Tuning the band gap of Mo4Se3S5 (Pm) by share of Se replaced by Te

The question here is which share of Se replaced by Te gives Mo4Se3S5 (Pm) a band gap of 1.2 eV, within 0.1 eV, and we settled it with HSE06@PBE calculations in GPAW 26.7.0. Each structure was first relaxed with PBE+D3(BJ), and these calculations started from the result. The available runs are restricted to 0, 33.3, 66.7 and 100 %, and intermediate settings were not computed.

The search began at 66.7 %, where the value is 0.8 eV. This is too low, and since one run does not show which way to go, we made a second run at 33.3 %, which gives 0.9 eV.

The change was in the right direction but too small, and the next run, at 0 %, goes further. It gives 1.1 eV. This is within the tolerance, which ends the search after three runs.